We search 8 point defects in crystals that contain chromium for a maximum gap near the Fermi level of 0.60 eV within 0.04 eV, running PBEsol in the unnamed code on one candidate after another.

The following table gives the change in volume per atom of the candidates, taken from earlier calculations.

<table>
<tr><th>candidate</th><th>crystal structure</th><th>defect</th><th>change in volume (%)</th></tr>
<tr><td>MgMnCr4Se8</td><td>F-43m</td><td>Co-doped, cell of 28 atoms</td><td>-1.6</td></tr>
<tr><td>CrF2</td><td>P2_1/c</td><td>4.17% O, −1.2% biaxial strain in the (100) plane</td><td>-3.0</td></tr>
<tr><td>NaCrSe2</td><td>R-3m</td><td>I-doped, cell of 28 atoms</td><td>2.6</td></tr>
<tr><td>CrBO3</td><td>R-3c</td><td>Co-doped, cell of 40 atoms</td><td>-1.3</td></tr>
<tr><td>NaLiCr2F8</td><td>Immm</td><td>Pb-doped, cell of 36 atoms</td><td>6.3</td></tr>
<tr><td>NaCrS2</td><td>R-3m</td><td>P-doped, cell of 28 atoms</td><td>0.1</td></tr>
<tr><td>Cr2O3</td><td>R-3c</td><td>P-doped, cell of 40 atoms</td><td>2.5</td></tr>
<tr><td>Rb3Cr2Cl9</td><td>P6_3/mmc</td><td>Br-doped, cell of 28 atoms</td><td>1.0</td></tr>
</table>

Within point defects in crystals that contain chromium, a larger change in volume per atom mostly means a larger maximum gap near the Fermi level, as earlier results show. This trend steers the selection.

The first calculation, for P-doped Cr2O3, returns a maximum gap near the Fermi level of 0.43 eV.

Below target. Next comes I-doped NaCrSe2, with a larger change in volume per atom (2.6 %), and the result is 0.61 eV.

This crystal meets the target of 0.60 eV, so the search ends after two runs.